**Screening of crystals that contain niobium for a given mean nearest-neighbour distance**

This section searches 10 crystals that contain niobium for a mean nearest-neighbour distance of 2.182 Å ± 0.020 Å. Calculations use PET-MAD-S 1.6 in UPET, one candidate at a time. The candidates and their known mean atomic mass:

```
candidate,structure,mean atomic mass (u)
Ta2Nb3VN6,P3m1,64.63
Ta2NbSi6,C222,69.26
Ta4Nb3C7,R-3m,77.61
TiTaNb5Ru7,Amm2,100.06
Hf2Nb2CN3,R-3m,74.60
TaNb2AsO10,Pm,42.98
NbW3,Ama2,161.11
NbRh,P4/mmm,97.91
ZrNb2C3,Immm,52.18
Nb2MoN3,Cmcm,53.96
```

Earlier results for crystals that contain niobium show that those with a higher mean atomic mass mostly have a larger mean nearest-neighbour distance. This guides the choice of candidates.

Hf2Nb2CN3 is calculated first. Result: 2.231 Å.

Above target. A candidate with a lower mean atomic mass is taken: Ta2NbSi6, mean atomic mass = 69.26 u, giving 2.562 Å.

The result for Ta2NbSi6 moved away from the target, contrary to the rule of thumb. Mean atomic mass is therefore not the only factor. Since the value is above the target, TaNb2AsO10 is chosen for its lower mean atomic mass (42.98 u). Result: 1.824 Å.

A straight line through the last two results puts the target at a mean atomic mass of about 55.73 u. Of the candidates left, Nb2MoN3 comes nearest, at 53.96 u, and it gives 2.188 Å.

This is the crystal being searched for, and the search ends.